# Al7Co4Ir (Pmmm): biaxial strain in the (001) plane required for a given strain normal to the plane

Objective: a strain normal to the plane of −0.221 % ± 0.040 % for Al7Co4Ir (Pmmm), reached by adjusting the biaxial strain in the (001) plane. Method: PET-OMat-S, run in UPET. No settings other than -1, -0.5, +0.5 and +1 % can be run.

Run 1 at −0.5 %: 0.205 %. Status: the value is too high. It is known that a crystal that is stretched in a plane usually gets thinner across it. Setting +0.5 % lies on the side this indicates, and its result is −0.222 %. This agrees with the target within tolerance, which ends the search. From the runs, the setting for exactly −0.221 % is estimated by interpolation at about +0.498 %.